## Tuning the minimum direct gap of InSb (wurtzite) by thickness of a film with (10-10) faces

The question for this entry: at which thickness of a film with (10-10) faces does the minimum direct gap of InSb (wurtzite) reach 0.566 eV, within 0.050 eV? We answer it with LDA calculations in PySCF 2.15.1. The setup allows runs at 3.9, 7.9, 11.8 and 15.7 Å and at nothing in between.

Starting point: 7.9 Å, which gives 0.745 eV.

Too high, but one point says nothing about the direction. A second run at 15.7 Å gives 0.399 eV.

Since the results at 7.9 Å and 15.7 Å bracket the target, we pick 11.8 Å, which lies between them, and get 0.583 eV.

The result lies within the tolerance, and we stop the search at this point.